The aim was to find which of 10 crystals with the wurtzite structure had a band gap of 7.38 eV, within 0.20 eV. The band gap was calculated with PBEsol in GPAW 26.7.0, one candidate at a time.

The known values of mean atomic mass for the candidates were:

```
candidate  mean atomic mass (u)
CdSe                      95.69
LiI                       66.92
YSe                       83.94
LiCl                      21.20
IrSi                     110.15
ZnO                       40.69
LiBr                      43.42
InSb                     118.29
BeO                       12.51
PtSi                     111.58
```

Since earlier results for crystals with the wurtzite structure had mostly paired a higher mean atomic mass with a smaller band gap, this relation was used to pick the next candidate.

The first candidate, ZnO, gave a band gap of 0.69 eV. The value lay below the target. BeO, with a lower mean atomic mass of 12.51 u, was calculated next and gave 7.44 eV. With this result, the crystal that had been sought was found after two runs.